The aim is to find, among 10 crystals of space group Cmmm, one with a minimum direct gap of 1.50 eV within 0.07 eV. Candidates are calculated one by one using AM05 in VASP 6.6.1. All structures were first relaxed with PBE and then used unchanged in the calculations.

The candidates, with their known values of mean atomic mass, are as follows.

| candidate | mean atomic mass (u) |
|---|---|
| Ba4Zr5SnO15 | 54.6 |
| TiSiO4 | 23.3 |
| Zr2Sn3O10 | 46.6 |
| Ta2O5 | 63.1 |
| Hf2Sn3O10 | 58.2 |
| Ba2I2O | 108.9 |
| Ge2Sn3O10 | 44.1 |
| Ti2Sn3O10 | 40.8 |
| TiSnO4 | 38.4 |
| SiSn3O8 | 42.7 |

The choice of candidate is guided by earlier results for crystals of space group Cmmm: in these, the mean atomic mass and minimum direct gap mostly rise together, so a higher mean atomic mass points to a larger minimum direct gap.

We begin with Zr2Sn3O10, which gives 2.17 eV. Since the value is too high, TiSnO4 is tried next because of its lower mean atomic mass of 38.4 u. Its result is 1.55 eV. As this falls within the tolerance, the search ends with this crystal after two runs.